Goal: find the strain along [0001] under uniaxial stress that gives LiAuSn2 (P-3m1) a Fermi velocity of 9.862 ×10⁵ m/s, to within 0.005 ×10⁵ m/s. Each run is a PBEsol calculation in GPAW. We can only run the calculations at -1.5, -1, -0.5 and 0 %.

We start at 0 %. The result is 9.834 ×10⁵ m/s.

The first run used an end setting and gave a value that was too low. Only settings on one side remain. The next is -0.5 %, which gives 9.865 ×10⁵ m/s. The result meets the tolerance. We stop here.